What biaxial strain in the (11-20) plane puts the minimum direct gap of AlN (wurtzite) at 6.01 eV? Within 0.01 eV is good enough. We try settings one by one with G0W0@PBE in VASP. Before these runs, the structures had already been relaxed, using PBE. We can't pick any setting we like. We can run at -4.5, -3, -1.5 and 0 %, and only there.

We start at 0 %. That gives 5.63 eV. The first run used the extreme setting. Its value came out too low. That leaves one direction. We try −3 % and get 6.01 eV. Close enough to 6.01 eV. We can stop.